Which thickness of a film with (10-10) faces gives CuAuSb2 (P-3m1) the desired density of states near the Fermi level

For CuAuSb2 (P-3m1), we search for the thickness of a film with (10-10) faces that gives a density of states near the Fermi level of 0.351 states/eV per atom within 0.005 states/eV per atom. The runs use PBEsol in Quantum ESPRESSO. Calculations are available only at 3.7, 7.4, 11.1 and 14.9 Å.

Run one uses 11.1 Å and gives 0.316 states/eV per atom. The value lies below the target. A second run, at 14.9 Å, gives 0.350 states/eV per atom and shows the direction. The result lies within the tolerance. The search ends after two runs.